The aim is to find, among 9 crystals that contain oxygen, a crystal whose elastic constant C12 is 106.0 GPa within 3.0 GPa. Each candidate is calculated in turn with SG4 in VASP. Earlier calculations supply the mean nearest-neighbour distance for all candidates, which are listed here.

```
candidate	structure	mean nearest-neighbour distance (Å)
AlO	I4/mmm	1.92
CaGeO3	cubic perovskite	2.02
Ca2MgO3	P-3m1	2.28
SrGeO3	cubic perovskite	2.06
BaGeO3	cubic perovskite	2.11
MgGa2O4	spinel	1.98
TeO3	R-3c	1.93
MgAl2O4	spinel	1.92
InO	I4/mmm	2.20
```

For crystals that contain oxygen, earlier results show that the elastic constant C12 is mostly lower when the mean nearest-neighbour distance is larger, so the next candidate is chosen with that in mind. The search starts with CaGeO3, which gives 116.6 GPa. The result is too high. Next is SrGeO3, whose mean nearest-neighbour distance is larger at 2.06 Å, and it gives 111.1 GPa. Linear estimate from the last two results: a mean nearest-neighbour distance of about 2.10 Å. The closest remaining candidate is BaGeO3, at 2.11 Å, giving 106.3 GPa. This crystal meets the target within the tolerance, which ends the search.